At which strain along [010] under uniaxial stress does the volume per atom of AlIn5Sb6 (Cm) come to 35.632 Å³, within 0.020 Å³? This was determined from PBE calculations performed in VASP. Runs are available at -0.75, 0, +0.75 and +1.5 % and at no other settings.

The first calculation, at 0 %, gave 35.441 Å³.

The value obtained so far was too low. Since stretching a crystal usually gives it more volume, the next run used +1.5 %, which gave 35.645 Å³.

The result is within the tolerance, and no further runs were needed. In total the search took two runs.